Aim of this series: pick out, from 12 crystals that contain sulfur, a crystal with a volume per atom of 20.5 Å³ within 0.5 Å³, calculating one candidate at a time with MACE-MPA-0 in MACE. Listed below is the mean atomic mass of each candidate, known in advance.

| candidate | mean atomic mass (u) |
|---|---|
| TiS (WC type) | 40.0 |
| In2Ge2Te4S (Cm) | 101.9 |
| RbFeS2 (C2/c) | 51.4 |
| Zr2SiGeS8 (Pmmm) | 45.0 |
| SrLi2Nb2S7 (I4/mmm) | 42.6 |
| Sn4TeSe2S5 (Cm) | 76.7 |
| Nb2SeS (P-6m2) | 74.2 |
| La2CoNiS6 (R-3) | 58.8 |
| SiSnS4 (P2) | 45.8 |
| Cu2SO5 (C2/m) | 29.9 |
| TiPbS3 (Amm2) | 70.2 |
| InS (I4/mcm) | 73.4 |

Earlier results for crystals that contain sulfur showed that those with a higher mean atomic mass mostly had a larger volume per atom. This guided the choice of candidates.

A first calculation on InS gave a volume per atom of 27.0 Å³. Too high, so a crystal with a lower mean atomic mass was taken next: SiSnS4 (mean atomic mass 45.8 u). It gave 25.9 Å³. Since the value was too high, the next candidate needed a lower mean atomic mass. Cu2SO5, at 29.9 u, was run and gave 12.5 Å³. A straight line through the last two results put the target at a mean atomic mass of about 39.4 u. Of those left, TiS came nearest (40.0 u) and gave 15.0 Å³. Since the value was too low, the next candidate needed a higher mean atomic mass. Zr2SiGeS8, at 45.0 u, was run and gave 21.5 Å³. Fitting a straight line to the last two results pointed to a mean atomic mass of about 44.2 u. Next was SrLi2Nb2S7, with 42.6 u, the nearest available. Result: 20.4 Å³. That matched the target of 20.5 Å³ within the tolerance, and the search among crystals stopped here.